The task is to pick out, among 11 crystals that contain tungsten, one with a Debye temperature of 362.53 K, within 10.00 K. Each candidate is calculated in turn with PET-OMAD-S in UPET 0.3.1.

What is known beforehand is the mean atomic mass of each crystal, listed in the table below.

```
candidate	structure	mean atomic mass (u)
WSiGe	C2/m	95
WMo2O9	Cmmm	43
WMoGe2	P2_1	106
TaRuW2	F-43m	162
HfWO4	P2_1	71
WMo3Si8	Immm	58
TaAl7Rh3W	P312	72
W4Si3Ge5	Imm2	99
Ag3Ir3W4Mo2	Pm	152
VW2Si4Ge2	C2/m	75
W2SiC	P-6m2	102
```

Earlier results for crystals that contain tungsten offer a useful guide: among them, a higher mean atomic mass mostly goes with a lower Debye temperature. That pattern shapes the choice of which candidate to try.

First in line is WMo3Si8, with a calculated Debye temperature of 653.98 K.

Being too high, the result points towards a higher mean atomic mass, so Ag3Ir3W4Mo2 is tried next. Its mean atomic mass is 152 u, and it yields 342.23 K.

Since the value is below the target, the search moves to a crystal with a lower mean atomic mass, namely W2SiC (102 u), which gives 486.95 K.

The value lies above the target. A higher mean atomic mass is needed, and WMoGe2, with 106 u, gives 407.47 K.

After four runs, the search ends without a match. Judging by the results gathered so far and the rule that steered the search, the crystal we are looking for should have its mean atomic mass somewhere between 106 u and 152 u, yet none of the candidates still untried falls in that window. The nearest result came from Ag3Ir3W4Mo2, at 342.23 K.